## The mean nearest-neighbour distance of crystals that contain strontium and the choice of a suitable crystal

Using LDA in GPAW 26.7.0, the mean nearest-neighbour distance is calculated for one candidate after another, in order to find which of 9 crystals that contain strontium reaches 2.7826 Å within 0.0200 Å. The candidates are listed below together with their known mean atomic mass.

```
candidate,structure,mean atomic mass (u)
Sr2HfGeO6,Fm-3m,52
SrAl2C2,P-3m1,33
SrSi2,I4_1/amd,48
BaSrTi2O6,Fm-3m,42
SrTaSeO2,P4/mmm,76
Sr2NbWO6,P4/m,55
Ba3Sr3SnPbO2,P-4m2,103
BaSrFeH6,F-43m,32
Sr3LaSi8,C222,52
```

Earlier results for crystals that contain strontium show that those with a higher mean atomic mass mostly have a larger mean nearest-neighbour distance. This guides the choice of candidates.

The first candidate is Sr2NbWO6, whose mean nearest-neighbour distance comes out as 2.1193 Å. To raise the result, the search moves to a higher mean atomic mass: Ba3Sr3SnPbO2, with 103 u, gives 2.7903 Å. The search is thus complete: this crystal meets the requirement within the tolerance.